The aim is to identify, among 12 crystals of the NiAs type, one whose maximum zone-centre phonon frequency without LO shift equals 376.91 cm⁻¹ within 6.00 cm⁻¹. Each candidate is calculated separately in CP2K using LDA. For each candidate, the volume per atom is available from earlier work and appears in the table below.

| candidate | volume per atom (Å³) |
|---|---|
| CoSb | 16.1 |
| NiAs | 13.5 |
| MoP | 14.0 |
| NiS | 12.3 |
| CoSe | 13.7 |
| NiSb | 16.6 |
| CoBi | 17.9 |
| ZrSe | 18.9 |
| CdS | 19.8 |
| ZrTe | 23.0 |
| FeP | 11.3 |
| NiBi | 18.4 |

The search is guided by earlier results for crystals of the NiAs type: in these, a larger volume per atom is mostly accompanied by a lower maximum zone-centre phonon frequency without LO shift. NiSb is taken as the starting candidate, and its maximum zone-centre phonon frequency without LO shift is found to be 266.79 cm⁻¹. Too low. The search turns to FeP, whose volume per atom of 11.3 Å³ is smaller, and finds 379.23 cm⁻¹. This is close enough to the target of 376.91 cm⁻¹, and the search concludes with this crystal after two runs.